At which biaxial strain in the (001) plane does the density of Si3GeO8 (Cmmm) reach 4.535 g/cm³, within 0.009 g/cm³? Calculations with rigid-ion Morse in LAMMPS answer this. Runs can only be done at -1.6, -0.8, 0, +0.8 and +1.6 %. Nothing in between is available.

The first run, at −1.6 %, gives 4.665 g/cm³.

So far the result is too high. It is known that stretching a crystal usually lowers its density. This points to −0.8 % as the next setting, and it gives 4.621 g/cm³.

From a linear estimate through the last two points, the target lies near +0.76 %. The closest available setting, +0.8 %, yields 4.531 g/cm³.

The target of 4.535 g/cm³ is met within the tolerance, and the search finishes after three runs.